At which biaxial strain in the (001) plane does the strain normal to the plane of Cr3Rh (Pm-3n) come to 0.89 %, within 0.08 %? This was determined from r2SCAN-L calculations performed in VASP. Runs are available at -1, -0.5, +0.5 and +1 % and at no other settings.

At -0.5 %, the initial run gave a value of 0.41 %. The current result was too low, and given that a crystal that is stretched in a plane usually gets thinner across it, the appropriate next setting was -1 %. This run returned 0.84 %. With this value inside the tolerance, the search was concluded.